We determine the pressure at which TiAu (CsCl type) has a mean nearest-neighbour distance of 2.8251 Å. The tolerance is 0.0030 Å. Calculations use CHGNet 0.3.0 as implemented in the chgnet package. Calculations are available only at 0, 2.5, 5 and 7.5 GPa.

At 7.5 GPa, the first calculation yields 2.7705 Å. The current result is too low. It is known that pressure usually brings the atoms closer together. This points to 2.5 GPa, which yields 2.8077 Å.

The last two runs define a straight line. This line meets the target at about 0.2 GPa. We use 0 GPa, the nearest available setting, and obtain 2.8236 Å. The search is complete after three runs, as this result lies within the tolerance.